To find which of 10 crystals of space group C2/m reaches a formation energy of -2.2219 eV/atom within 0.0600 eV/atom, the candidates are calculated one by one with PBEsol in ABINIT 10.8.3.

Already known for all candidates, the mean atomic mass is collected in the table below.

```json
[
  {"candidate": "K3GaO3", "mean atomic mass (u)": 33.57},
  {"candidate": "Sc4InN5", "mean atomic mass (u)": 36.47},
  {"candidate": "Zr2HfTiO8", "mean atomic mass (u)": 44.73},
  {"candidate": "Na3GaO3", "mean atomic mass (u)": 26.67},
  {"candidate": "HgPb4Te5", "mean atomic mass (u)": 166.74},
  {"candidate": "Cs3GaO3", "mean atomic mass (u)": 73.78},
  {"candidate": "TaAlO4", "mean atomic mass (u)": 45.32},
  {"candidate": "Li3AlGa2O6", "mean atomic mass (u)": 23.60},
  {"candidate": "Rb3GaO3", "mean atomic mass (u)": 53.45},
  {"candidate": "Li2MgGeO4", "mean atomic mass (u)": 21.85}
]
```

For crystals of space group C2/m, earlier results indicate that a higher mean atomic mass usually comes with a higher formation energy. The search uses this as a guide. With Rb3GaO3 as the first candidate, the result is -1.5946 eV/atom. Since the value is too high, a crystal with a lower mean atomic mass is chosen next. This is Li2MgGeO4, with 21.85 u, and it gives -2.1917 eV/atom. Since the result is close enough to the target of -2.2219 eV/atom, this is the crystal sought, found after two runs.